Which of 11 crystals of two elements has a band gap of 4.76 eV, within 0.20 eV? To answer this, we calculate the band gap of one candidate after another with mBJ in VASP. It should be mentioned that the crystal structures had been relaxed with PBEsol before these values were calculated. The known values of the mean atomic mass for the candidates are given in the following table.

| candidate | mean atomic mass (u) |
|---|---|
| LiH (rock salt) | 4 |
| TeO3 (R-3c) | 44 |
| MgO (rock salt) | 20 |
| HgS (wurtzite) | 116 |
| BN (zinc blende) | 12 |
| BP (wurtzite) | 21 |
| ZnO (P4_2/mnm) | 41 |
| CdF2 (fluorite) | 50 |
| Si2Ge (P3m1) | 43 |
| HgF2 (rutile) | 80 |
| GaSb (zinc blende) | 96 |

The choice is guided by a tendency seen in earlier results for crystals of two elements: a higher mean atomic mass mostly goes with a smaller band gap.

For GaSb, the first candidate, the band gap is found to be 0.89 eV. The result falls short of the target. We therefore turn to ZnO, whose mean atomic mass is lower at 41 u, and obtain 2.52 eV. The value lies below the target, which points to a crystal with a lower mean atomic mass. For LiH, with 4 u, the result is 4.79 eV. The result matches the target of 4.76 eV within the tolerance, so this is the crystal we were looking for.